Determination of the share of Se replaced by S yielding a specified mean nearest-neighbour distance for Ga3TeSe2 (single layer)

For Ga3TeSe2 (single layer), the share of Se replaced by S that brings the mean nearest-neighbour distance to 2.493 Å within 0.007 Å was sought through calculations with MACE-MPA-0 in MACE. Only the values 0, 25, 50, 75 and 100 % can be sampled in the calculations.

The first run, at 100 %, gave 2.415 Å. Since the first run, at the outermost setting, gave too low a value, only one direction was left open. Accordingly, 50 % was examined next, and 2.449 Å was obtained. The direction proved correct but the step too small, and a further run at 0 % gave 2.512 Å. By a linear estimate, the target is reached at about 15 %. The run at the nearest setting, 25 %, yielded 2.478 Å. The search ended without a suitable setting. The target of 2.493 Å lies between the results for the neighbouring settings 0 % and 25 %, but neither is within the tolerance. The closer of the two is 25 %, with 2.478 Å, and a straight line between the two results reaches the target at about 14 %.